# Search over share of Ge replaced by C for the target lattice parameter a of Si4Ge3Sn (P3m1)

This search looks for the share of Ge replaced by C at which the lattice parameter a of Si4Ge3Sn (P3m1) comes to 3.582 Å, within 0.030 Å, using PBEsol in Quantum ESPRESSO. The search is limited to the settings 0, 33.3, 66.7 and 100 %.

At 0 %, the first calculation yields 3.971 Å. Because the first run already sits at an extreme setting and its value is too high, the search can only move in one direction. The next run takes 33.3 % and yields 3.763 Å. The last two runs, joined by a straight line, point to roughly 62 %. At 66.7 %, the nearest available setting, the result is 3.565 Å. The result matches the target of 3.582 Å within the tolerance, and the search stops after three runs.